**A target electron affinity among films with (11-20) faces**

Among 10 films with (11-20) faces, one with an electron affinity of 4.0 eV is sought, within 0.1 eV. The electron affinity comes from LDA runs in VASP 6.6.1, one candidate after the other. The crystal structures were relaxed beforehand with PBE. Known values of the band gap, from earlier calculations:

| candidate | crystal structure | film | band gap (eV) |
|---|---|---|---|
| LiTaO3(11-20) | R3c | 10.4 Å | 3.33 |
| Pb2SeS(11-20) | R-3m | 4.3 Å | 1.55 |
| SnPbSe2(11-20) | R-3m | 8.7 Å | 0.79 |
| AlIn2As3(11-20) | P3m1 | 8.5 Å | 0.98 |
| AlN(11-20) | P6_3/mmc | 9.9 Å | 2.00 |
| ZnSiN2(11-20) | P3m1 | 9.2 Å | 1.03 |
| GaAs(11-20) | wurtzite | 12.2 Å | 0.84 |
| Sr2H3I(11-20) | P-3m1 | 6.4 Å | 2.43 |
| LiBC(11-20) | P6_3/mmc | 6.9 Å | 1.03 |
| ZnCd2SeS2(11-20) | P3m1 | 8.3 Å | 1.53 |

Earlier results for films with (11-20) faces suggest that a larger band gap usually comes with a smaller electron affinity. The search uses this.

LiBC(11-20) comes first. Its electron affinity is 3.7 eV. Too low. Next comes SnPbSe2(11-20), with a smaller band gap of 0.79 eV. Result: 4.0 eV. A match. Search finished after two runs.